Goal: the biaxial strain in the (001) plane at which Nb2O5 (Pbam) has a band gap of 3.908 eV, within 0.008 eV. Calculations with HSE06 in the unnamed code. Geometries come from an earlier relaxation with PBE. Settings other than -1.5, -0.75, 0, +0.75 and +1.5 % cannot be run.

First run at 0 %: 3.837 eV. The value is below target. One run does not show which way to go, so +1.5 % is tried next, giving 3.749 eV. A straight line through the last two results points to about -1.21 %. -1.5 % is the nearest setting and gives 3.907 eV. This is within tolerance, and the search ends after three runs.